## Which pressure gives SrSe (rock salt) the wanted minimum direct gap

Goal: a minimum direct gap of 3.195 eV for SrSe (rock salt), within 0.010 eV, by choice of pressure. The runs are done with r2SCAN in GPAW. Only the settings 0, 2, 4 and 8 GPa are available for runs.

The first run, at 0 GPa, gives 3.268 eV. The first result, taken at an end of the range, was too high. This leaves only one direction open. Running with 2 GPa gives 3.195 eV. The result lies within the tolerance, and the target of 3.195 eV is met after two runs.